# Tuning the density of In8Te6SeS (Cmm2) by strain along [001] under uniaxial stress

Goal: find the strain along [001] under uniaxial stress at which In8Te6SeS (Cmm2) has a density of 5.55 g/cm³, within 0.01 g/cm³. We use PBE calculations in CP2K. The data set covers 0, +1, +2 and +3 % and no other settings.

First run: at 0 %, 5.65 g/cm³. The value so far is too high. Since stretching a crystal usually lowers its density, the next run uses +2 %. It gives 5.58 g/cm³. The last two runs give a linear estimate of about +2.9 %. The next run is at +3 %, the nearest available setting. It gives 5.55 g/cm³. This is close enough to 5.55 g/cm³. The search is complete.